We search 12 crystals that contain oxygen for one with a minimum direct gap of 6.7 eV, within 0.1 eV. Each candidate is calculated in turn with HSE06@PBE in GPAW. We took the structures as relaxed with PBEsol and did not relax them again.

Below, each candidate is shown with its mean atomic mass, which is known beforehand.

```
candidate,mean atomic mass (u)
LiZr2BiO6 (R3),49.4
Ba2In2O5 (Pmm2),64.9
BaCaZr2O6 (Amm2),45.6
KClO3 (R3m),24.5
Na2SeO3 (P321),28.8
YTaSi2O8 (I-4m2),37.8
SrCa3O4 (C2/m),34.0
Li2CdGeO4 (C2/m),32.9
NbGaO4 (C2/m),37.8
BaNaZrNbO6 (F-43m),44.0
Ga2CdO4 (spinel),45.1
CaSO4 (Cmcm),22.7
```

For crystals that contain oxygen, earlier results suggest that as the mean atomic mass rises, the minimum direct gap tends to fall. That helps in choosing which candidate to try.

We start with Li2CdGeO4, which gives 3.8 eV. That falls short. A crystal with a lower mean atomic mass is next, namely CaSO4 at 22.7 u, giving 8.6 eV. A linear estimate from the last two results places the target near a mean atomic mass of 26.7 u. The closest remaining candidate is Na2SeO3, with 28.8 u. It gives 5.7 eV. Linear estimation from the last two results points to a mean atomic mass of about 26.7 u. Next is KClO3, closest at 24.5 u, giving 6.8 eV. This is the crystal we were after, which ends the search after four runs.